In this exercise, the biaxial strain in the (010) plane is varied until the in-plane stress of ZnGeN2 (Pna2_1) lies within 0.8 GPa of 4.3 GPa. The in-plane stress is calculated with PBE in VASP 6.6.1. The settings that can be run are -2.4, -1.2, +1.2 and +2.4 %, and nothing in between.

A first calculation at -1.2 % yields -4.0 GPa.
So far the result is too low, and it is known that more stretching needs more tensile stress. The search therefore continues with +1.2 % and obtains 3.9 GPa.
Since this is within the tolerance, no further runs are needed. In total the search took two runs.